Finding the biaxial strain in the (001) plane for a target band gap in NaCl (rock salt)

The task is to find the biaxial strain in the (001) plane that gives NaCl (rock salt) a band gap of 4.899 eV. The result may differ from the target by 0.010 eV. Each run uses PBE in VASP. The available settings are limited to -2.4, -1.2, 0, +1.2 and +2.4 %.

At 0 %, the first run gives 5.013 eV. The value so far is too high. The direction of change is not yet known. A run at +2.4 % is made to find it. It gives 4.872 eV. The results at 0 % and +2.4 % bracket the target. So +1.2 %, between these two, is tried next. It gives 4.942 eV. Settings +1.2 % and +2.4 % sit next to each other in the range. Their results bracket the target of 4.899 eV. Yet both are outside the tolerance. We report +2.4 % as the closest, with 4.872 eV. A linear estimate between them gives about +1.9 %.

The runs described above are summarized in the next table. Their order is the order in which they were made.

```
strain (%)  band gap (eV)
0                   5.013
2.4                 4.872
1.2                 4.942
```